Using PET-OMAD-S in UPET 0.3.1, we looked for the share of As replaced by Sb at which the lattice parameter b of Al4As3P (Pmm2) equals 8.129 Å to within 0.030 Å. The settings open to us are 0, 33.3, 66.7 and 100 %, and no runs are possible in between.

The search begins at 100 %, where the value is 8.464 Å. Since the extreme setting we began with gave a value that was too high, the search could only proceed in one direction. Running 66.7 % next gave 8.276 Å. Fitting a straight line through the two most recent results gives about 41 %, and the nearest setting, 33.3 %, yields 8.126 Å. The result is within the tolerance, which completes the search after three runs.

Here is the full list of runs from this page, kept in the order we ran them.

```
share replaced (%)  b (Å)
100                 8.464
66.7                8.276
33.3                8.126
```